## Selecting from films that contain sulfur by work function

The question is which of 10 films that contain sulfur reaches a work function of 5.876 eV, within 0.060 eV. We answer it by calculating one candidate after the other with PBE in VASP. Earlier calculations have already provided the mean nearest-neighbour distance for all candidates. They are collected in the following table.

| candidate | crystal structure | film | mean nearest-neighbour distance (Å) |
|---|---|---|---|
| TiTaS2(100) | Imm2 | 6.6 Å | 2.4324 |
| Ni2AsPS2(001) | P2_1 | 11.3 Å | 2.2447 |
| PbSnS2(11-20) | R-3m | 6.3 Å | 2.7852 |
| NiS2(001) | Pnma | 5.5 Å | 2.1642 |
| Ti3SO5(110) | – | 10 Å, S at the surface | 1.9829 |
| Ni3S2(10-11) | R32 | 8.1 Å | 2.2233 |
| BaNiS2(100) | P4/nmm | 4.4 Å | 2.4150 |
| CeAsS(100) | P4/nmm | 3.9 Å | 2.6554 |
| NbPS(001) | Immm | 6.0 Å | 2.4513 |
| AgBiS2(11-20) | R-3m | 6.1 Å | 2.6871 |

A useful guide comes from earlier results for films that contain sulfur. Those with a larger mean nearest-neighbour distance mostly have a smaller work function, so we pick candidates with this in mind. The search opens with BaNiS2(100). Its work function is 3.706 eV. The result is below the target. We therefore try NiS2(001), with a smaller mean nearest-neighbour distance of 2.1642 Å, and obtain 5.171 eV. A straight line through the last two results puts the target at a mean nearest-neighbour distance of about 2.0435 Å. Among the crystals left, Ti3SO5(110) comes nearest, with 1.9829 Å, and it gives 5.895 eV. This is the crystal we were looking for, and the search ends here after three runs.